For SiC (P6_3mc) we are looking for the strain along [0001] under uniaxial stress that gives a minimum direct gap of 3.30 eV, with a tolerance of 0.01 eV. The calculations use PBE in VASP. Keep in mind that runs are possible only at 0, +1, +2 and +3 %, and at no other setting.

At 0 %, our first calculation comes out at 3.34 eV. Starting at the edge of the available settings gave a value above what we want. Nothing lies past that edge, so the search can only continue inward, with +2 %. That run gives 3.26 eV.

A straight line through the two most recent points crosses the target at about +1.0 %. Running at the nearest setting, +1 %, gives 3.30 eV. Close enough, so no further runs are needed.

Here are all the runs described above, in the order they were made.

```
strain (%)  minimum direct gap (eV)
0                              3.34
2                              3.26
1                              3.30
```